**The density of crystals that contain oxygen and the search for a match**

Which of 13 crystals that contain oxygen comes to a density of 2.988 g/cm³, within 0.100 g/cm³, is found by calculating the candidates one after another with r2SCAN in VASP 6.6.1. To guide the choice, the table below gives the mean atomic mass of each candidate, which is known in advance.

```json
[
  {"candidate": "Ca2MgWO6", "structure": "P2_1/c", "mean atomic mass (u)": 38.4},
  {"candidate": "Zr3SnO8", "structure": "I-42m", "mean atomic mass (u)": 43.4},
  {"candidate": "La2CuO4", "structure": "Cmce", "mean atomic mass (u)": 57.9},
  {"candidate": "BaTiSi3O9", "structure": "P-6c2", "mean atomic mass (u)": 29.5},
  {"candidate": "MnFe2O4", "structure": "spinel", "mean atomic mass (u)": 32.9},
  {"candidate": "TiNbV2O8", "structure": "Cmmm", "mean atomic mass (u)": 30.9},
  {"candidate": "ScBiO4", "structure": "I-4", "mean atomic mass (u)": 53.0},
  {"candidate": "SrTiAl2O6", "structure": "I-42m", "mean atomic mass (u)": 28.5},
  {"candidate": "AlNO4", "structure": "P3_121", "mean atomic mass (u)": 17.5},
  {"candidate": "Ca2ZnO3", "structure": "P-6m2", "mean atomic mass (u)": 32.3},
  {"candidate": "K2TaNbO6", "structure": "Amm2", "mean atomic mass (u)": 44.8},
  {"candidate": "NaLaZr2O6", "structure": "P4/mmm", "mean atomic mass (u)": 44.0},
  {"candidate": "Cr4CdCoO8", "structure": "F-43m", "mean atomic mass (u)": 36.2}
]
```

In earlier results for crystals that contain oxygen, the mean atomic mass and the density have mostly risen together, so that a higher mean atomic mass meant a higher density. The search follows this trend. The first candidate is MnFe2O4, whose density comes out at 5.069 g/cm³. Too high, so we move to a lower mean atomic mass. The choice is AlNO4, whose mean atomic mass is 17.5 u, and its result is 2.953 g/cm³. With this, the target of 2.988 g/cm³ is met within the tolerance, and the search among the crystals is over.